We look for the thickness of a film with (110) faces that gives MgHgTe2 (I-42d) a minimum direct gap of 2.20 eV, within 0.01 eV. Each run is an HSE06 calculation in the unnamed plane-wave code. Runs were possible at a fixed set of settings only. These were 6.8, 9.1, 11.4 and 13.7 Å.

The search begins at 13.7 Å, with a result of 2.01 eV.
The search began at an extreme setting. The result came out too low. Only settings on one side can raise it, so 9.1 Å is next. The new value is 2.20 eV.
This is close enough to the target of 2.20 eV. The search stops after two runs.